Picking out one of the crystals of space group I4/mmm that contain silicon by its minimum optical phonon frequency

Here we have 12 crystals of space group I4/mmm that contain silicon, and we want the one whose minimum optical phonon frequency is 136.28 cm⁻¹, within 7.00 cm⁻¹. We'll compute minimum optical phonon frequency candidate by candidate with PBEsol in VASP.

We already have the mean atomic mass for every candidate, listed below.

| candidate | mean atomic mass (u) |
|---|---|
| Li2SiN2 | 14.00 |
| CaAu2Si2 | 98.04 |
| YNi2Si2 | 52.49 |
| NbNi2Si2 | 53.29 |
| ZrTi2Si2 | 48.63 |
| TiSi2 | 34.68 |
| NiPd2Si6 | 48.89 |
| YRu2Si2 | 69.44 |
| SrCo2Si2 | 52.33 |
| CaRh2Si2 | 60.41 |
| ZrFe2Si2 | 51.82 |
| SrCd2Si2 | 73.72 |

For crystals of space group I4/mmm that contain silicon, a higher mean atomic mass has mostly gone with a lower minimum optical phonon frequency in earlier results, so that's a useful guide here.

We begin with CaAu2Si2 and get a minimum optical phonon frequency of 55.60 cm⁻¹. Since the result is below the target, we pick SrCd2Si2 with its lower mean atomic mass of 73.72 u. That gives 41.66 cm⁻¹. So SrCd2Si2 took us further from the target, even though mean atomic mass said otherwise. Mean atomic mass is only a rough guide, and the search continues. Since the result is below the target, we pick ZrTi2Si2 with its lower mean atomic mass of 48.63 u. That gives 167.90 cm⁻¹. A straight line through the last two results puts the target at a mean atomic mass of about 54.91 u. The closest remaining candidate is NbNi2Si2, at 53.29 u, and it gives 162.05 cm⁻¹. The value being too high, the search turns to CaRh2Si2, which has a higher mean atomic mass (60.41 u). Its calculated value is 173.89 cm⁻¹. So CaRh2Si2 took us further from the target, even though mean atomic mass said otherwise. Mean atomic mass is only a rough guide, and the search continues. Since the result is above the target, we pick YRu2Si2 with its higher mean atomic mass of 69.44 u. That gives 142.33 cm⁻¹. That matches the target of 136.28 cm⁻¹ within the tolerance, so this crystal is the one we wanted.